Which biaxial strain in the (11-20) plane gives WN (WC type) a volume per atom of 9.91 Å³, within 0.01 Å³? Runs with SCAN in VASP are used to find it. Runs are available only at -1.5, -1, -0.5 and 0 %.

The first setting is 0 %. It gives 10.05 Å³. So far the result is too high. Because stretching a crystal usually gives it more volume, the search moved to −0.5 %. That run gave 9.99 Å³. The last two runs, joined by a straight line, point to about −1.17 %. The next run is at −1 %, the nearest setting. It gives 9.93 Å³. The result is closer but not yet there. A run further on, at −1.5 %, gives 9.87 Å³. No available setting reaches 9.91 Å³ within the tolerance. The bracketing neighbours are −1.5 % and −1 %. The closest result is 9.93 Å³, from −1 %. A straight line through both results crosses the target at roughly −1.17 %.